Selecting the biaxial strain in the (111) plane for a given volume per atom in Fe (bcc)

This section seeks the biaxial strain in the (111) plane for which Fe (bcc) attains a volume per atom of 11.50 Å³, allowing a deviation of 0.04 Å³. The volume per atom is calculated with PBEsol using VASP. Runs were possible at 0, +1.5, +3 and +4.5 % only, and the discussion below is confined to these settings.

Beginning at 0 %, the first run returns 10.80 Å³. At +3 %, the calculation gives 11.27 Å³. This setting was selected because the preceding value was too low and because stretching a crystal usually gives it more volume. The straight line defined by the last two results crosses the target at roughly +4.5 %. The run at +4.5 %, the nearest setting, gives 11.53 Å³. This lies within the tolerance, and the search therefore ends after three runs.